Using VASP with PBE, we vary the biaxial strain in the (010) plane for Sc2GaInCd2O8 (C2/m) until its density comes to 5.64 g/cm³, within 0.01 g/cm³. The setting can take the values -3, -2, -1 and 0 %, and runs at intermediate settings are not possible.

The first run, at 0 %, gives 5.58 g/cm³.

Setting −2 % is tried next and gives 5.71 g/cm³. The choice follows from the last result being too low, since stretching a crystal usually lowers its density.

From the last two runs, a linear estimate gives −0.9 %. At −1 %, the closest available setting, the result is 5.64 g/cm³.

This is within the tolerance, so the search stops here.